Among 9 crystals of four elements, I searched for one with a minimum optical phonon frequency of 32 cm⁻¹, within 3 cm⁻¹. The calculations used PBE in VASP 6.6.1, one candidate per run.

Here is the bulk modulus of each candidate, taken from earlier calculations.

```
candidate   structure  bulk modulus (GPa)
Y2ScAlN4          R3m               179.0
MgCd2Se2S       P-3m1                64.6
Ga2InCuO4       P-6m2               137.3
BaZrAg2Te4       Cmm2                18.2
ZnCdHgS3           Cm                57.0
Ga2In3As4P        R3m                54.2
Sc2TaNbN4       P-6m2               267.6
Ta2NbCN2         Amm2               292.3
Li2TaNbO6        Amm2                69.0
```

Among crystals of four elements, a higher bulk modulus mostly goes with a higher minimum optical phonon frequency. That is what earlier results show. It guided my choice here.

1. The first candidate is Y2ScAlN4. Its minimum optical phonon frequency comes out as 111 cm⁻¹.
2. The value is too high. Next came BaZrAg2Te4, with a lower bulk modulus of 18.2 GPa. That gives 22 cm⁻¹.
3. A straight line through the last two points suggests a bulk modulus of about 36.3 GPa. So I took Ga2In3As4P, at 54.2 GPa, the closest remaining match. That gives 33 cm⁻¹.

So this is the crystal that meets 32 cm⁻¹.